# TaNbTe8 (P422): setting the formation energy by changing the share of Te replaced by Se

The target is a formation energy of -0.282 eV/atom for TaNbTe8 (P422), with a tolerance of 0.010 eV/atom. The share of Te replaced by Se is varied, and each setting is calculated with PBEsol in Quantum ESPRESSO 7.5. Only the values 0, 37.5, 50, 87.5 and 100 % can be sampled in the calculations.

The first run, at 100 %, gives -0.567 eV/atom.

Run one used the outermost setting, and the value came out too low. The remaining settings are all on one side. The search moved to 50 %. This run gave -0.430 eV/atom.

Not far enough yet. Continuing in the same direction, the run at 37.5 % gives -0.393 eV/atom.

The direction was right, but the step was too small. A run further on, at 0 %, gives -0.286 eV/atom.

This value is close enough to the target. The search is complete after four runs.

All runs described above are listed below in the order they were made.

\begin{tabular}{lr}
\hline
share replaced (\%) & formation energy (eV/atom) \\
\hline
100 & -0.567 \\
50 & -0.430 \\
37.5 & -0.393 \\
0 & -0.286 \\
\hline
\end{tabular}